At which strain along [11-20] under uniaxial stress does the volume per atom of W2SeS3 (P3m1) reach 17.284 Å³, within 0.020 Å³? We answer this with calculations using PET-OMAD-S+D3(BJ) in UPET. For this question, the set of allowed settings is fixed: 0, +1, +2 and +3 %.

The first setting tried is 0 %, which gives 17.080 Å³. At this point the result is too low. It is known that stretching a crystal usually gives it more volume. Applying this, the next setting is +1 %, and the run gives 17.180 Å³. A linear estimate from the last two runs puts the target near +2.0 %. We use the closest available setting, +2 %. It gives 17.282 Å³. The value is close enough to the target of 17.284 Å³, so no further run is needed.